For TiNbRu2 (P4/mmm), I searched for the strain along [110] under uniaxial stress that gives a Fermi velocity of 3.56 ×10⁵ m/s within 0.01 ×10⁵ m/s, using calculations with PBEsol in GPAW. Only -2.25, -1.5, -0.75 and 0 % could be used as settings in my runs.

I started at 0 % and got 3.51 ×10⁵ m/s. The starting setting was already at the limit of the range, and the value was too low, so only one direction was left to search. The run with −1.5 % gave 3.60 ×10⁵ m/s.

I drew a straight line through my last two results, which crosses the target near −0.83 %. The nearest setting available was −0.75 %, giving 3.56 ×10⁵ m/s. That is close enough to the target of 3.56 ×10⁵ m/s, and the search ended after three runs.